**Locating a target work function among films that contain antimony**

One at a time, candidates from 11 films that contain antimony are calculated with PBE in Quantum ESPRESSO until one shows a work function of 4.31 eV, within 0.02 eV. Previous calculations provide the mean nearest-neighbour distance for all candidates.

| candidate | crystal structure | film | mean nearest-neighbour distance (Å) |
|---|---|---|---|
| Sn4Sb(001) | – | 8 Å, Sb at the surface | 3.0719 |
| CoSbS(010) | Pmn2_1 | 9.7 Å | 2.3039 |
| Ga2BiSb(11-20) | R3m | 6.7 Å | 2.7157 |
| LaPd2Sb2(100) | P4/nmm | 4.7 Å | 2.7484 |
| MnCoSb(110) | half-Heusler | 4.1 Å | 2.3504 |
| MnPtSb(110) | half-Heusler | 6.6 Å | 2.6391 |
| Sn5Sb(010) | Cm | 9.1 Å | 3.0281 |
| In2BiSb(100) | – | 10 Å, Sb at the surface | 3.1096 |
| LaSb(001) | rock salt | 9.8 Å | 3.2258 |
| Cr2SbAs(010) | – | 7 Å, Sb at the surface | 2.5181 |
| Al2Ni3Sb2(010) | Cm | 9.8 Å | 2.4784 |

Earlier results for films that contain antimony show that those with a larger mean nearest-neighbour distance mostly have a smaller work function. This relation guides the choice among the candidates.

The calculation for the first candidate, Sn4Sb(001), yields 4.25 eV.

Since the value is too low, Sn5Sb(010) is chosen next for its smaller mean nearest-neighbour distance of 3.0281 Å. It yields 4.10 eV.

Contrary to the rule of thumb, the result for Sn5Sb(010) moved away from the target. The mean nearest-neighbour distance does not settle the matter, so further candidates follow. To raise the value, a crystal with a smaller mean nearest-neighbour distance is needed. LaPd2Sb2(100), with 2.7484 Å, gives 4.27 eV.

A linear estimate from the last two results places the target near a mean nearest-neighbour distance of 2.6826 Å. The closest remaining candidate is Ga2BiSb(11-20), at 2.7157 Å, which yields 4.32 eV.

This crystal meets the target, and the search ends after four runs.